## Screening lead-doped crystals by substitution energy

Among 12 lead-doped crystals, I looked for one with a substitution energy of 2.492 eV, within 0.300 eV, calculating the substitution energy with PBEsol in the unnamed plane-wave code for one candidate at a time. The following table gives the distance to the site's neighbours of the candidates, taken from earlier calculations.

```
candidate,crystal structure,defect,mean distance to neighbours (Å)
InBi2SbTe4S2,–,"Pb-doped, sheet, cell of 20 atoms",3.0602
TaNbC2,Pmma,"Pb-doped, cell of 32 atoms",2.3406
Ti3In,P6_3/mmc,"Pb-doped, cell of 24 atoms",2.9395
Zn2GeSnAs4,I-4,"Pb-doped, cell of 40 atoms",2.6906
NaSn2,C2/m,"Pb-doped, cell of 24 atoms",3.0044
CoSn2,I4/mcm,"Pb-doped, cell of 24 atoms",3.1516
CaP,P-62m,"Pb-doped, cell of 36 atoms",2.5894
Li3Bi,Fm-3m,"Pb-doped, cell of 32 atoms",3.1300
Y2O3,Ia-3,"Pb-doped, cell of 40 atoms",2.3637
NaTiO2,R3m,"Pb-doped, cell of 28 atoms",2.4050
MgSc,CsCl type,"Pb-doped, cell of 32 atoms",3.1122
FeCo2Si,Heusler,"Pb-doped, cell of 32 atoms",2.5622
```

For lead-doped crystals, earlier results indicate that the substitution energy is mostly lower where the distance to the site's neighbours is larger. The choice of candidates followed this. I began with Pb-doped Ti3In, whose substitution energy came out as 0.176 eV. The result being too low, the next candidate was Pb-doped Zn2GeSnAs4, which has a smaller distance to the site's neighbours (2.6906 Å). It gave 0.683 eV. That is too low, so I took a crystal with a smaller distance to the site's neighbours next: Pb-doped FeCo2Si, with a distance to the site's neighbours of 2.5622 Å. It gave 3.609 eV. A linear estimate from the last two results gives a distance to the site's neighbours of about 2.6112 Å. The closest remaining candidate is Pb-doped CaP, with 2.5894 Å, which gave 2.451 eV. This is the crystal sought. The search took four runs in total.